### Determination of the biaxial strain in the (100) plane required for a target density in CoNiAu2Sn4 (P2/m)

Calculations at the PBEsol level with GPAW 26.7.0 were used to find the biaxial strain in the (100) plane for which the density of CoNiAu2Sn4 (P2/m) equals 10.331 g/cm³ to within 0.020 g/cm³. Runs can be performed only at the settings 0, +1, +2 and +3 %, and no intermediate values are accessible.

The first calculation, performed at 0 %, yielded 10.737 g/cm³. The value obtained so far was too high. Since stretching a crystal usually lowers its density, the search moved to +1 %, which gave 10.601 g/cm³. A linear estimate from the previous two runs suggests +3.0 %. Accordingly, +3 % was chosen as the nearest available setting, yielding 10.321 g/cm³. The deviation from the target of 10.331 g/cm³ is smaller than the tolerance, and the search was stopped at this point.

For reference, the runs discussed above are tabulated below in the order in which they were made.

```
strain (%)  density (g/cm³)
0                    10.737
1                    10.601
3                    10.321
```